This search aims to find the biaxial strain in the (001) plane at which SiGeO4 (Cmmm) attains a minimum optical phonon frequency of 182.20 cm⁻¹, to within 0.50 cm⁻¹, using PBE calculations in GPAW 26.7.0. Runs were possible at -1.5, -0.75, 0, +0.75 and +1.5 % and at no other settings, which limits the question to these points.

Starting at 0 %, the calculation returns 180.17 cm⁻¹.

This is too low, and a single run does not show which way to go, so a second run is made at -1.5 %. It gives 175.24 cm⁻¹.

A straight line through the last two runs reaches the target at about +0.62 %. The nearest available setting is +0.75 %, which gives 182.09 cm⁻¹.

The value is therefore acceptable, and the search concludes after three runs in total.